Matching a wanted surface energy within a set of films that contain zinc

The question was which of 9 films that contain zinc had a surface energy of 0.47 J/m², within 0.03 J/m². The surface energy was calculated with SevenNet-0 in SevenNet, one candidate at a time. The mean nearest-neighbour distance of each candidate was known from earlier calculations and is listed in the following table.

```
candidate        crystal structure    film  mean nearest-neighbour distance (Å)
ZnCd2Te3(100)                 Imm2   8.9 Å                                 2.70
Zn5Te4Se(11-20)                R3m   8.5 Å                                 2.57
ZnO(110)               zinc blende   4.9 Å                                 1.92
Zn3Hg2Se5(100)                Imm2   4.1 Å                                 2.46
MgZnF4(100)                   Cmmm  10.1 Å                                 2.00
ZnAsS(010)                    Pnma   3.7 Å                                 2.29
ZnCuTe2(11-20)                P3m1   6.2 Å                                 2.57
Zn2SiO4(010)                  Pbam   9.4 Å                                 1.85
Zn2CdS3(110)                Cmc2_1   5.8 Å                                 2.33
```

The selection was guided by earlier results for films that contain zinc, in which the surface energy was mostly lower where the mean nearest-neighbour distance was larger. A first calculation, for Zn5Te4Se(11-20), gave a surface energy of 0.20 J/m². Too low a value led to ZnAsS(010), whose mean nearest-neighbour distance of 2.29 Å was smaller. The calculation gave 0.26 J/m². This was too low, so a crystal with a smaller mean nearest-neighbour distance was taken next: MgZnF4(100), whose mean nearest-neighbour distance was 2.00 Å. It gave 0.47 J/m². With this, the crystal in question had been found, and the search concluded.